The aim is to find which of 8 crystals that contain tungsten has a formation energy of -0.51 eV/atom, within 0.02 eV/atom. The formation energy is calculated with PBEsol in VASP 6.6.1, one candidate at a time. The table lists the volume per atom of the candidates, taken from earlier calculations.

| candidate | structure | volume per atom (Å³) |
|---|---|---|
| TaW2Mo | C2/c | 16.017 |
| InWO3 | cubic perovskite | 12.497 |
| Cr2WSi6 | C222 | 12.256 |
| W2MoN3 | Amm2 | 10.046 |
| NiPd2WSi2 | P3m1 | 13.290 |
| PtW2Si3 | Cm | 14.108 |
| WSiGe | Fdd2 | 14.158 |
| Ta3Ru5W2 | P4/mmm | 15.141 |

Among crystals that contain tungsten, a larger volume per atom has mostly gone with a higher formation energy in earlier results. The search uses this as a guide.

The first candidate is PtW2Si3, with a formation energy of -0.20 eV/atom. To lower the result, NiPd2WSi2 is chosen for its smaller volume per atom of 13.290 Å³. It gives -0.29 eV/atom. This is too high, so a crystal with a smaller volume per atom is next: InWO3, at 12.497 Å³. It gives -1.64 eV/atom. After three runs, the search ends without a match. The results so far and the rule guiding the search place the wanted volume per atom between 12.497 Å³ and 13.290 Å³, and no untried candidate falls in that range. The closest result was that of NiPd2WSi2, at -0.29 eV/atom.